Progress on finding the strain along [100] under uniaxial stress that gives RbLiTa2O6 (Pmm2) the wanted band gap

We have been determining, by calculation with PBEsol in VASP, which strain along [100] under uniaxial stress gives RbLiTa2O6 (Pmm2) a band gap of 2.10 eV to within 0.01 eV. The calculations could only be carried out at -1, 0, +1 and +2 %, so the answer has to be read from these settings.

We began at +1 % and obtained 2.06 eV.

As the value fell short of the target and one point could not show the way, we added a run at 0 %, which returned 2.09 eV. Since this is within the tolerance, the search was complete.